Which of these 13 crystals of two elements has a maximum zone-centre phonon frequency without LO shift of 962.2 cm⁻¹, to within 30.0 cm⁻¹? We work through them one at a time with vdW-DF-C09 in SIESTA.

The table below lists the mean atomic mass of each candidate, which is already known.

| candidate | mean atomic mass (u) |
|---|---|
| Li2Se (antifluorite) | 31.0 |
| Li3Bi (P6_3/mmc) | 57.4 |
| CdAu3 (Cu3Au type) | 175.8 |
| WMo (CsCl type) | 139.9 |
| FeBr2 (rutile) | 71.9 |
| GeSe2 (CdI2 type) | 76.9 |
| TiSi (NiAs type) | 38.0 |
| CaH2 (fluorite) | 14.0 |
| AgPb (CsCl type) | 157.5 |
| TaP (WC type) | 106.0 |
| TiSe (NiAs type) | 63.4 |
| AlP (wurtzite) | 29.0 |
| TiO2 (Pbcn) | 26.6 |

Earlier results tell us that for crystals of two elements, the maximum zone-centre phonon frequency without LO shift is mostly lower when the mean atomic mass is higher. That guides the choice here.

1. For Li3Bi, the first candidate, the maximum zone-centre phonon frequency without LO shift is 414.1 cm⁻¹.
2. The result is below the target. We move to a lower mean atomic mass and pick TiO2 (26.6 u), which gives 815.3 cm⁻¹.
3. A linear estimate from the last two results points to a mean atomic mass of about 15.3 u. The closest remaining candidate is CaH2, at 14.0 u. It gives 971.3 cm⁻¹.

This is within the tolerance, so the search ends with this crystal after three runs.